The pressure at which NiPtSi (half-Heusler) reaches a given mean nearest-neighbour distance

Target: a mean nearest-neighbour distance of 2.3787 Å for NiPtSi (half-Heusler), within 0.0030 Å. Variable: pressure. Method: PBE in VASP. The calculations can be done at 0, 5, 10, 15 and 20 GPa and at no other setting.

The search begins at 0 GPa, with a result of 2.4310 Å. Because pressure usually brings the atoms closer together and the current value is too high, the next setting to try is 5 GPa. This yields 2.4090 Å.

The last two runs define a straight line. It hits the target near 11.9 GPa. The run at 10 GPa, the nearest setting, gives 2.3897 Å. By a linear estimate the target lies near 12.8 GPa. The nearest setting available is 15 GPa. Result: 2.3725 Å. The target of 2.3787 Å sits between two neighbouring settings, 10 GPa and 15 GPa. Neither result is within the tolerance. The best available choice is 15 GPa, which gives 2.3725 Å. A linear estimate places the target at about 13.2 GPa.